**Finding the right strain along [010] under uniaxial stress for a chosen transverse strain in MgSiAs2O8 (Amm2)**

At which strain along [010] under uniaxial stress does the transverse strain of MgSiAs2O8 (Amm2) reach 0.51 %, within 0.05 %? Calculations with r2SCAN in VASP can answer this. Runs were possible at a fixed set of settings only. These were -2, -1, +1 and +2 %.

At +2 %, the calculation gives -0.45 %. The current value is too low. Here the physics helps, since a crystal that is stretched in one direction usually shrinks across it. The next setting is therefore -1 %. It gives 0.24 %.

A linear estimate puts the target at roughly -2.2 %. We try -2 %, the nearest setting, and get 0.49 %. The target is reached, and the search ends after three runs.